**Screening crystals that contain phosphorus by formation energy**

Goal: a formation energy of -0.14 eV/atom, to within 0.03 eV/atom. The candidates are 16 crystals that contain phosphorus. PET-OMAD-S calculations in UPET 0.3.1 are run for one at a time.

The volume per atom of every candidate is known from earlier calculations. Here they are.

<table>
<tr><th>candidate</th><th>volume per atom (Å³)</th></tr>
<tr><td>GaInSbP (Ima2)</td><td>26.8</td></tr>
<tr><td>AlGaIn4AsP5 (Cm)</td><td>24.0</td></tr>
<tr><td>Lu4Sb2AsP (P2/m)</td><td>24.1</td></tr>
<tr><td>WP2 (C2/m)</td><td>14.5</td></tr>
<tr><td>GaIn3As3P (R3m)</td><td>26.2</td></tr>
<tr><td>AlGa3As3P (Cm)</td><td>22.1</td></tr>
<tr><td>InPt5P (P4/mmm)</td><td>15.5</td></tr>
<tr><td>AlGaIn2P4 (P3m1)</td><td>22.8</td></tr>
<tr><td>Ga4SbAs2P (Cm)</td><td>23.4</td></tr>
<tr><td>Al2GaAsP2 (Imm2)</td><td>21.1</td></tr>
<tr><td>Ga8AsP7 (Cm)</td><td>20.5</td></tr>
<tr><td>LiYInP2 (Pmmm)</td><td>18.6</td></tr>
<tr><td>Al2GaAs2P (Imm2)</td><td>22.0</td></tr>
<tr><td>HfRhSiP (P4/nmm)</td><td>15.3</td></tr>
<tr><td>AlTlAsP (Pmm2)</td><td>24.8</td></tr>
<tr><td>GaIn2AsP2 (Imm2)</td><td>24.4</td></tr>
</table>

The choice is guided by earlier results. In crystals that contain phosphorus, a larger volume per atom mostly comes with a higher formation energy. First up: Lu4Sb2AsP, with a formation energy of -1.11 eV/atom. Below target, so the search turns to a larger volume per atom. GaInSbP has 26.8 Å³ and gives -0.13 eV/atom. This is close enough to -0.14 eV/atom. The answer is GaInSbP, with -0.13 eV/atom, after two runs.